# Setting the minimum direct gap of CdSiCS (P3m1) by adjusting the strain along [0001] under uniaxial stress

Question: at which strain along [0001] under uniaxial stress does the minimum direct gap of CdSiCS (P3m1) reach 0.989 eV, within 0.020 eV? Calculations with PBEsol in VASP answer it. Calculations can be done at -1.5, -1, -0.5 and 0 % and at no other settings.

The search starts at 0 %, which gives 0.756 eV.

The opening run took the outermost setting and fell short of the target. This leaves a single direction open. Moving to -0.5 % gives 0.874 eV.

From the last two runs, a straight line points to about -0.99 %. Running at the nearest setting, -1 %, gives 0.991 eV.

This is within tolerance of the target, so the search ends.